At what share of Zr replaced by Hf does Zr2As3P (Pm) have a distance to the site's neighbours of 2.8031 Å, within 0.0008 Å? Calculations with PET-OMAD-S in UPET answer this. Of all possible settings, only 0, 6.25, 12.5 and 25 % are covered by calculations.

The search begins at 12.5 %, with a result of 2.7914 Å. Since one run cannot show the direction, a second is made at 0 % after this low value. It returns 2.8036 Å.

That result meets the target of 2.8031 Å within the tolerance, so no further runs are needed. An exact value of 2.8031 Å corresponds, by interpolation, to about 0.51 %.